### Searching over thickness of a film with (110) faces for a target mean nearest-neighbour distance in AlAs (zinc blende)

I looked for the thickness of a film with (110) faces at which AlAs (zinc blende) has a mean nearest-neighbour distance of 2.402 Å, allowing 0.003 Å either way, and used TPSS in VASP for every run. The available settings are 4, 8, 12.1 and 16.1 Å. No runs are possible between or beyond these values.

The search began at 12.1 Å, with a result of 2.452 Å. The result lies above the target, but one run says nothing about the direction, so I added a run at 8 Å. That gave 2.444 Å. The value moved the right way, not far enough. At 4 Å, further on, I got 2.400 Å. Since this lies within the tolerance, no further runs were needed. The search took three runs in total.